Which of 10 crystals of space group P-3m1 has a minimum direct gap of 2.97 eV, within 0.10 eV? Candidates are calculated one after another with PBE+D3(BJ) in Quantum ESPRESSO.

Each candidate's formation energy, taken from earlier calculations, is shown in the following table.

| candidate | formation energy (eV/atom) |
|---|---|
| Ca2NCl | -1.690 |
| MgB2F8 | -3.041 |
| MgB2Br8 | -0.757 |
| Ca2HN | -0.843 |
| CaH2O2 | -1.955 |
| Mg3As2 | -0.620 |
| La2SeS2 | -1.677 |
| Mg3SeS2 | -1.500 |
| Mg3Sb2 | -0.368 |
| MgB2I8 | -0.396 |

Among crystals of space group P-3m1, a higher formation energy has mostly gone with a smaller minimum direct gap in earlier results, and the search uses this to choose.

MgB2I8 comes first. Its minimum direct gap is 0.91 eV.

With the result too low, Mg3SeS2 is chosen for its lower formation energy of -1.500 eV/atom. It returns 2.99 eV.

This crystal matches the target of 2.97 eV and is the one that was looked for. The search ends after two runs.